Out of 11 crystals of space group Fm-3m, which one has a band gap of 4.14 eV, to within 0.20 eV? I calculated the candidates one by one with HSE06 in VASP 6.6.1. Before these calculations, the structures had been relaxed with a different method, PBEsol. The mean atomic mass is already known for every candidate, as listed below.

| candidate | mean atomic mass (u) |
|---|---|
| Cs2KCrF6 | 47.1 |
| Cs2AgBiF6 | 69.7 |
| Cs2KHoCl6 | 68.3 |
| HfTiPb2O6 | 73.7 |
| Cs2IrCl6 | 74.5 |
| Ba2NiWO6 | 61.3 |
| Ba2HfTiO6 | 59.7 |
| AlMo3 | 78.7 |
| Na6CdCl8 | 35.6 |
| Ba2HfPbO6 | 75.6 |
| Rb2NaScF6 | 35.3 |

To choose the next candidate, it helps that for crystals of space group Fm-3m a higher mean atomic mass has mostly gone with a smaller band gap in earlier results.

The first candidate, Rb2NaScF6, gives 9.35 eV. Since the result is too high, I moved to a crystal with a higher mean atomic mass, namely Cs2KHoCl6 (68.3 u), which gives 5.83 eV. That is too high, so the next candidate should have a higher mean atomic mass: AlMo3, with 78.7 u. It gives 0.00 eV. A linear estimate based on the last two results points to a mean atomic mass of around 71.3 u. I took Cs2AgBiF6, whose mean atomic mass of 69.7 u is closest, and got 4.25 eV. That is within tolerance, so this crystal is the answer to the search.